The goal is the strain along [100] under uniaxial stress that brings the volume per atom of Ba2TiSnO6 (P4/mmm) to 13.98 Å³, with a tolerance of 0.02 Å³. The runs use PBE in SIESTA. We can run calculations only at 0, +1, +2 and +3 %.

We start at 0 % and obtain 13.95 Å³. The value so far is too low. Since stretching a crystal usually gives it more volume, the search moves to +2 %, which gives 14.10 Å³. Since the runs at 0 % and +2 % bracket the target, we try +1 % in between and obtain 14.03 Å³. The target of 13.98 Å³ lies between the results for 0 % and +1 %, which are neighbouring settings, but neither result falls within the tolerance. The closest is 0 %, with 13.95 Å³. A straight line between the two results reaches the target at about +0.4 %.